This section finds the pressure giving SnS2 (CdI2 type) a volume per atom of 21.831 Å³, within 0.050 Å³, using PBE+D3(BJ) calculations in ABINIT. The permitted settings are 0, 0.5, 1 and 1.5 GPa. No other values can be requested.

Run 1: 0 GPa, result 22.543 Å³.

The current value is too high. Since pressure lowers the volume per atom, the next setting is 1 GPa, which gives 21.854 Å³.

This value meets the target within the tolerance, and the search is finished after two runs.